Matching a desired formation energy across crystals of space group R3

Calculations with GPAW at the WC level were carried out candidate by candidate to find which of 13 crystals of space group R3 has a formation energy of -2.6278 eV/atom within 0.0300 eV/atom. The following table collects the volumes per atom of the candidates, which are known from earlier calculations.

| candidate | volume per atom (Å³) |
|---|---|
| ScGa2InO6 | 11.011 |
| HfZn2GeO6 | 10.542 |
| Na2TaNbO6 | 11.919 |
| ScGa3O6 | 10.352 |
| ScAlGaInO6 | 10.507 |
| ScGaIn2O6 | 11.705 |
| ScAlGa2O6 | 10.027 |
| Li2NbVO6 | 10.057 |
| ScAl2InO6 | 10.036 |
| YGa2InO6 | 11.632 |
| Ca2ZrHfS6 | 23.067 |
| Li2NbBiO6 | 11.083 |
| HfZn2SnO6 | 11.431 |

In earlier results for crystals of space group R3, crystals with a larger volume per atom mostly had a higher formation energy as well, which guides the selection here.

For the first candidate, ScGaIn2O6, the calculation gives -2.1627 eV/atom.

As the result is too high, ScAlGa2O6 was taken next because of its smaller volume per atom, 10.027 Å³, and it gives -2.6024 eV/atom.

With this result, the search has found the crystal it was looking for, after two runs.